Crystals of space group Cm: selection by band gap

Goal: among 11 crystals of space group Cm, find one with a band gap of 2.4 eV, within 0.1 eV. Band gap is calculated one candidate at a time with r2SCAN in the unnamed code. Structures were relaxed beforehand with PBEsol.

Known mean atomic mass for each candidate:

```
candidate,mean atomic mass (u)
AlGaIn2As4,78.25
Si5Ge3C2,38.23
YScTa2O8,51.98
Hg3SeS2,124.14
HfMoAs4,95.69
Al5In3N8,36.96
B2PN,16.65
LuGaO3,58.54
AlGa4InAs2P4,57.87
YAl3In2N6,40.29
ZrHf3Cu2,125.63
```

Guide for the selection: in earlier results for crystals of space group Cm, mean atomic masses and band gaps mostly move in opposite directions.

Starting with Hg3SeS2, the band gap comes out as 0.0 eV. The result is below target, so LuGaO3, with a lower mean atomic mass of 58.54 u, is next. It gives 2.3 eV. This crystal meets the target within tolerance. The search stops here.